Runs with MACE-MPA-0 in MACE determine at which biaxial strain in the (0001) plane the mean nearest-neighbour distance of Ta3Nb3CN2 (P3m1) comes to 2.1698 Å, within 0.0006 Å. Only the settings -2.25, -1.5, -0.75 and 0 % are accessible to the calculations.

The run at −1.5 % comes first and gives 2.1655 Å. The value so far is too low. Since stretching a crystal usually moves its atoms apart, the next setting is 0 %, which gives 2.1742 Å. A straight line through the two latest results meets the target near −0.76 %, so −0.75 % is run next. It gives 2.1698 Å. This lies within the tolerance, and the search is complete.